At which pressure does the lattice parameter c of NbSiC2 (P6_3mc) reach 10.69 Å, within 0.01 Å? We answer this with r2SCAN calculations in the unnamed code. Our setup supports runs at 0, 4, 8, 12 and 16 GPa only.

At 0 GPa, the first calculation yields 10.98 Å.

Because pressure usually shortens the lattice parameters, a result that is too high points to 8 GPa as the next setting. That run gives 10.82 Å.

From a linear estimate on the last two points, the target lies at about 14.5 GPa. The run at the nearest setting, 16 GPa, gives 10.69 Å.

That is within the tolerance, which ends the search after three runs.